How I found the biaxial strain in the (001) plane for a chosen band gap in Ba2ZrTiO6 (P4mm)

I wanted to find the biaxial strain in the (001) plane at which Ba2ZrTiO6 (P4mm) has a band gap of 2.273 eV, give or take 0.003 eV, and used PBEsol+U in SIESTA to get there. The structures were relaxed beforehand with PBE, not with the method used for these values. For this I'm restricted to runs at -3.6, -2.4, -1.2 and 0 %.

First I tried -1.2 %. That gives 2.227 eV. That falls short of the target. With only one run the direction is unknown, so I checked -2.4 %, which gives 2.265 eV. Right direction, not far enough. Going on to -3.6 % gives 2.278 eV. So the search ends without a match. The neighbours -3.6 % and -2.4 % straddle 2.273 eV, and neither is close enough. I would report -3.6 %, which gave 2.278 eV, and note that a linear estimate places the target near -3.1 %.